The target is a uniaxial stress of 0.753 GPa for CoPd (Cmmm), with a tolerance of 0.200 GPa. The setting varied is the strain along [001] under uniaxial stress. Each run uses EAM in LAMMPS. Calculations could be carried out at -2, -1, +1 and +2 % and at no other settings.

A first calculation at −1 % returns −0.788 GPa. The result so far is too low. It is known that more stretching needs more tensile stress. The next run therefore uses +1 %. It gives 0.881 GPa. The run at +1 % gives 0.881 GPa, which is close enough to 0.753 GPa. This concludes the search. An interpolation between the runs places an exact value of 0.753 GPa near +0.85 %.